Selection among crystals with the cubic perovskite structure that contain fluorine by elastic constant C11

Among 14 crystals with the cubic perovskite structure that contain fluorine, we seek one with an elastic constant C11 of 150.1 GPa within 2.0 GPa. The elastic constant C11 is calculated for one candidate at a time with PBEsol in Quantum ESPRESSO 7.5. The mean nearest-neighbour distance of each candidate, known from earlier calculations, is listed below.

| candidate | mean nearest-neighbour distance (Å) |
|---|---|
| KPdF3 | 2.2900 |
| LiZnF3 | 2.1478 |
| RbCuF3 | 2.1950 |
| NaZnF3 | 2.1623 |
| CsPbF3 | 2.6025 |
| KCaF3 | 2.3839 |
| CsCdF3 | 2.4184 |
| CsZnF3 | 2.2729 |
| RbMgF3 | 2.1983 |
| RbCaF3 | 2.4011 |
| CaTlF3 | 2.3938 |
| KCoF3 | 2.1801 |
| CsCaF3 | 2.4313 |
| CsHfF3 | 2.3732 |

Among crystals with the cubic perovskite structure that contain fluorine, previous calculations indicate that a larger mean nearest-neighbour distance generally accompanies a lower elastic constant C11, and the selection is made accordingly. The search starts with KCaF3, which gives 120.4 GPa. The result being too low, the search proceeds to LiZnF3, whose mean nearest-neighbour distance of 2.1478 Å is smaller. It returns 150.0 GPa. After two runs, LiZnF3 is found to meet the target, with 150.0 GPa.